Selection of a crystal with a specified maximum zone-centre phonon frequency without LO shift from crystals of space group P6_3/mmc that contain boron

Among 10 crystals of space group P6_3/mmc that contain boron, one with a maximum zone-centre phonon frequency without LO shift of 487.49 cm⁻¹, within 30.00 cm⁻¹, was sought. The maximum zone-centre phonon frequency without LO shift was calculated for one candidate at a time with MACE at the MACE-MPA-0 level.

From earlier calculations, the following values of bulk modulus are available for the candidates.

```
candidate  bulk modulus (GPa)
Ti2InB                  125.9
Ca3BAsO3                 58.9
MgAgBO3                 114.9
Cr2AlB                  189.0
Sr3BAsO3                 58.4
Ti2AlB                  112.2
KMgBO3                   93.4
Nb2BAs                  203.0
RbMgBO3                  89.1
TaB2                    337.8
```

In earlier results for crystals of space group P6_3/mmc that contain boron, candidates with a higher bulk modulus mostly showed a lower maximum zone-centre phonon frequency without LO shift. The search is directed accordingly.

The search was started with Sr3BAsO3. Its maximum zone-centre phonon frequency without LO shift was found to be 1193.08 cm⁻¹. The value exceeds the target. Accordingly, Nb2BAs, whose bulk modulus is higher at 203.0 GPa, was calculated next and yielded 485.09 cm⁻¹. This crystal is therefore the one that was sought, and the search is ended.